Question: at which biaxial strain in the (0001) plane does the minimum direct gap of Bi2Te3 (R-3m) reach 0.22 eV, within 0.01 eV? Calculations with PBE in FLEUR MaX-R8.1 answer it. All crystal structures had been relaxed with another method, PBE+D3(BJ), before these runs. We can run at -1.6, -0.8, 0, +0.8 and +1.6 % only.

A first run at -1.6 % yields 0.35 eV. Because the first run already sits at the end of the available range and its result is too high, the search continues on the one remaining side with 0 %, which yields 0.26 eV. Drawing a straight line through the last two results puts the target near +0.71 %. The closest available setting is +0.8 %, which gives 0.21 eV. That is close enough to the target of 0.22 eV, and the search stops after three runs.